We are looking for a crystal with a surface energy of 1.7 J/m², within 0.1 J/m², among 17 films with (010) faces. The surface energy of each candidate is calculated with PBE in CP2K, one by one. We can start from earlier results, which give the following values of mean nearest-neighbour distance for the candidates.

```
candidate       crystal structure    film  mean nearest-neighbour distance (Å)
WMo(010)                     Imma   8.9 Å                                2.679
TiSi2(010)                   Immm   5.1 Å                                2.593
TiO2(010)                    Pbcn  11.2 Å                                1.853
TaNbAsP(010)                 Imm2   3.4 Å                                2.464
GaInN2(010)                Pmc2_1   5.9 Å                                1.984
WMoSi2Ge2(010)               Amm2   7.0 Å                                2.555
TiGeO4(010)                  Cmmm  12.9 Å                                1.886
Nb2O5(010)                   Pmmn   6.4 Å                                1.870
Al3Ni2Cu(010)                Cmmm   6.1 Å                                2.491
YNi(010)                     Pnma   8.2 Å                                2.578
Ge2TeS(010)                    Cm   8.1 Å                                2.520
TiMo(010)                    Cmmm   4.7 Å                                2.638
WP2(010)                   Cmc2_1   5.5 Å                                2.320
WMo2(010)                    Fmmm   6.7 Å                                2.683
CoNiSi2(010)               Pmc2_1   5.8 Å                                2.232
W2Si3Ge(010)                 Amm2   4.6 Å                                2.576
Ta2O5(010)                   Pmmn  19.7 Å                                1.900
```

Earlier results for films with (010) faces offer a useful guide: those with a larger mean nearest-neighbour distance mostly have a higher surface energy as well.

1. Our first calculation, for WP2(010), gives 1.4 J/m².
2. The value lies below the target. A crystal with a larger mean nearest-neighbour distance should help, so TaNbAsP(010) (2.464 Å) is next, giving 1.8 J/m².

That settles it: this crystal is the one we were after.